Our question concerns Mg3BN3 (P4/mmm): what biaxial strain in the (100) plane brings its density to 2.70 g/cm³, give or take 0.01 g/cm³? To find out, we run WC calculations in SIESTA. Only -0.75, 0, +0.75 and +1.5 % are available as settings for the runs, and any answer must be chosen from among them.

Our first run is at 0 %, and it comes out at 2.74 g/cm³. Our current result is too high, and we know that stretching a crystal usually lowers its density. This tells us which side of the range to search, and the next run, with +1.5 %, gives 2.66 g/cm³. A linear estimate from the last two runs puts the target at roughly +0.75 %. The nearest setting available is +0.75 %, which gives 2.70 g/cm³. The value 2.70 g/cm³ at +0.75 % meets the target, so we stop here, having made three runs.

Here are all the runs from this section, listed in the order they were carried out.

```
strain (%)  density (g/cm³)
0                      2.74
1.5                    2.66
0.75                   2.70
```